We look for the share of Co replaced by Ni at which Co6WMo (P-6m2) has a lattice parameter a of 5.115 Å, within 0.001 Å. The runs use PBE in VASP. Admissible settings: 0, 5.56, 8.33 and 16.67 %. No intermediate values can be computed.

At 8.33 %, the first run yields 5.109 Å. This is too low. One run does not show which way to go, so a second run is made at 5.56 %. It gives 5.106 Å. The linear estimate from the last two runs is about 13.9 %. The next run is at the nearest setting, 16.67 %, and gives 5.115 Å. The result lies within the tolerance, and the search stops here, after three runs.

The complete sequence of runs is given in the following table.

| share replaced (%) | a (Å) |
|---|---|
| 8.33 | 5.109 |
| 5.56 | 5.106 |
| 16.67 | 5.115 |